This page records a search among 9 crystals that contain nickel for a Grüneisen parameter of 1.625, with a tolerance of 0.020. Each candidate is calculated in turn with PBEsol in VASP.

We already have the formation energies of all the candidates from earlier work:

| candidate | structure | formation energy (eV/atom) |
|---|---|---|
| ZnNi3C | Pm-3m | -0.099 |
| NiW3 | Cu3Au type | 0.180 |
| NbNiRuSi2 | I-4m2 | -0.544 |
| NbAlNi2 | Heusler | -0.458 |
| Al2NiCu | Heusler | -0.459 |
| NiIrSi4 | P4/mmm | -0.534 |
| CaNi2Si2 | I4/mmm | -0.695 |
| NiSi2 | fluorite | -0.450 |
| TiNiSi | Pnma | -0.913 |

For crystals that contain nickel, previous results suggest that the Grüneisen parameter is usually larger when the formation energy is higher. This steers the search.

The first candidate is NiW3, and its Grüneisen parameter comes out as 2.093.

Too high, then, so we look for a lower formation energy and pick Al2NiCu (-0.459 eV/atom). The result is 2.068.

The result is too high. Choosing a lower formation energy, we take CaNi2Si2, whose formation energy is -0.695 eV/atom, and get 1.617.

This crystal is the one sought, which ends the search after three runs.